Screening films with (10-10) faces for a target maximum atomic spin moment

Using PBE in VASP 6.6.1, we calculate the maximum atomic spin moment of 14 films with (10-10) faces one at a time until we find one at 2.01 μB, within 0.10 μB. The table below lists the density of states near the Fermi level of each candidate, taken from earlier calculations.

| candidate | crystal structure | film | DOS within 0.2 eV of the Fermi level (states/eV per atom) |
|---|---|---|---|
| FeSi(10-10) | – | 7 Å, Si at the surface | 0.9 |
| Co3Mo(10-10) | P6_3/mmc | 13.3 Å | 0.8 |
| Al2Co(10-10) | P-3m1 | 7.1 Å | 0.8 |
| MnTe(10-10) | NiAs type | 3.7 Å | 0.7 |
| Ni3Pt(10-10) | – | 9 Å, Pt at the surface | 1.7 |
| ZnCo(10-10) | NiAs type | 9.0 Å | 0.9 |
| Fe2Si(10-10) | P-3m1 | 10.2 Å | 0.7 |
| Ni3Cu(10-10) | – | 9 Å, Cu at the surface | 1.6 |
| MnSb(10-10) | NiAs type | 7.1 Å | 0.6 |
| FeGe(10-10) | P6/mmm | 14.3 Å | 0.7 |
| Cr3Sb2P(10-10) | – | 10 Å, P at the surface | 0.6 |
| Mn3Ga2InNi6(10-10) | P-3m1 | 10.8 Å | 0.7 |
| Hf2CrN3(10-10) | P-3m1 | 5.5 Å | 0.4 |
| Co2Pd(10-10) | CdI2 type | 6.8 Å | 1.1 |

Among films with (10-10) faces, a higher density of states near the Fermi level has mostly gone together with a smaller maximum atomic spin moment in earlier results. That trend helps decide which candidate to try next.

We started with Mn3Ga2InNi6(10-10), which gives 3.87 μB. The result is above the target, which points to a crystal with a higher density of states near the Fermi level. Next is Co2Pd(10-10) (1.1 states/eV per atom), giving 1.97 μB. This crystal is the one we were looking for, so the search stops here.